Which of 8 crystals of space group R-3m that contain silver has a formation energy of 0.44 eV/atom, within 0.07 eV/atom? Each candidate is calculated in turn. The calculations use PBEsol in Quantum ESPRESSO 7.5.

Earlier calculations give the mean nearest-neighbour distance of each candidate. The table lists them.

| candidate | mean nearest-neighbour distance (Å) |
|---|---|
| NiAgPt2 | 2.62 |
| CoCu2Ag | 2.52 |
| Cu3AgO2 | 1.89 |
| VMn3Ag2O8 | 1.98 |
| Sc4CuAg3O8 | 2.02 |
| CoAg | 2.67 |
| CdAgO2 | 2.32 |
| NbAgP2 | 2.59 |

Earlier results cover crystals of space group R-3m that contain silver. In them, a higher formation energy usually accompanies a larger mean nearest-neighbour distance. That trend guides which candidate comes next.

NiAgPt2 is calculated first. Its formation energy is -0.03 eV/atom. The value falls short. A larger mean nearest-neighbour distance should help. CoAg has 2.67 Å and gives 0.46 eV/atom. That is the crystal looked for. No further candidates are needed.